## Biaxial strain in the (0001) plane required for a target maximum zone-centre phonon frequency without LO shift of CaCO3 (R-3c)

The biaxial strain in the (0001) plane is sought at which CaCO3 (R-3c) has a maximum zone-centre phonon frequency without LO shift of 1427 cm⁻¹ within 1 cm⁻¹. Each run is a PBEsol calculation in VASP 6.6.1. Settings other than -0.8, 0, +0.8 and +1.6 % are not available.

First run: 0 %, with 1431 cm⁻¹.
Too high, with no direction known from one run. A second run at +0.8 % gives 1427 cm⁻¹.
The target 1427 cm⁻¹ is met within the tolerance, which ends the search after two runs.